## Searching crystals of space group R-3m that contain sulfur for a target maximum zone-centre phonon frequency without LO shift

The question is which of 10 crystals of space group R-3m that contain sulfur has a maximum zone-centre phonon frequency without LO shift of 216 cm⁻¹, within 7 cm⁻¹. The maximum zone-centre phonon frequency without LO shift is calculated with PET-OMat-S in UPET, one candidate at a time.

Earlier calculations give the mean nearest-neighbour distance for every candidate. They are listed here.

| candidate | mean nearest-neighbour distance (Å) |
|---|---|
| Cd5TeSe2S2 | 2.83 |
| Mg4SnSe3S2 | 2.73 |
| Pt4GeS5 | 2.53 |
| Pb5TeS4 | 3.04 |
| InCo3PbS2 | 2.32 |
| Pb5Se3S2 | 3.06 |
| Pb2SeS | 3.04 |
| MoSn3S8 | 2.52 |
| LiAlS2 | 2.48 |
| CuSbS2 | 2.62 |

For crystals of space group R-3m that contain sulfur, earlier data link mean nearest-neighbour distance and maximum zone-centre phonon frequency without LO shift in opposite directions. A larger mean nearest-neighbour distance mostly comes with a lower maximum zone-centre phonon frequency without LO shift. The search follows this link.

The first crystal tried is Pt4GeS5, with a maximum zone-centre phonon frequency without LO shift of 254 cm⁻¹. This lies above the target. Next is CuSbS2, whose mean nearest-neighbour distance is larger, at 2.62 Å. Its result is 245 cm⁻¹. The linear estimate for the mean nearest-neighbour distance is about 2.91 Å. Of the remaining crystals, Cd5TeSe2S2 is closest, at 2.83 Å. The value is 228 cm⁻¹. The result is above the target. The next candidate should have a larger mean nearest-neighbour distance. That is Pb5TeS4, at 3.04 Å, which gives 221 cm⁻¹. The search is complete after four runs. This crystal meets the target.